The question was which of 13 sheets that contain bromine has an ionisation energy of 7.03 eV, to within 0.08 eV. I calculated the ionisation energy for one candidate at a time with LDA in GPAW. The crystal structures themselves come from an earlier relaxation with PBE+D3(BJ).

For each candidate, the band gap is known from earlier work, and I've listed it below.

```
candidate          form  band gap (eV)
PtPBr          3 layers            0.4
InBr3      single layer            2.8
GaAgBr4        2 layers            1.1
NbInP2Br2  single layer            0.4
MgZnBr4        3 layers            3.3
YBr3       single layer            3.8
LiInI2Br2  single layer            1.6
Nb3Br8         2 layers            0.2
NbIBrO     single layer            0.7
NiBr2          3 layers            0.3
BiBr3          2 layers            2.7
AuBr           5 layers            1.4
AgSbBr4    single layer            1.3
```

Earlier results for sheets that contain bromine show that those with a larger band gap mostly have a higher ionisation energy, and I used that to guide the choice.

First up was NiBr2, at 5.96 eV.

That is too low, so the next candidate had a larger band gap: AuBr, at 1.4 eV. It gave 5.52 eV.

With AuBr the search went backwards, despite the rule of thumb, so the band gap evidently isn't everything. Since the result is below the target, I picked YBr3, whose band gap is larger, at 3.8 eV. It came out at 7.57 eV.

A straight line through the last two results puts the target at a band gap of about 3.2 eV. Of those left, MgZnBr4 comes nearest with 3.3 eV, and it gave 7.39 eV.

Fitting a straight line to the last two results gives a band gap of 2.3 eV or so for the target. Among the rest, BiBr3 is closest at 2.7 eV, and its value came to 6.98 eV.

So this is the crystal in question, and the search ended after five runs.